### Adjusting the isotropic strain to reach a set shortest interatomic distance in SiC (wurtzite)

The aim was to find the isotropic strain for which SiC (wurtzite) has a shortest interatomic distance of 1.840 Å, to a tolerance of 0.003 Å. Calculations were carried out with PBEsol in the unnamed plane-wave code. Runs are available at -3, -2.4, -1.8, -1.2, -0.6 and 0 % and at no other settings.

The search started at -1.2 %, where the value obtained was 1.861 Å.

The current result was too high, and given that stretching the lattice lengthens the bonds, the appropriate next setting was -3 %. This run returned 1.827 Å.

The last two results, joined by a straight line, point to about -2.31 %. A calculation at the nearest available setting, -2.4 %, gave 1.838 Å.

The result is within the tolerance, and no further runs were needed. In total the search took three runs.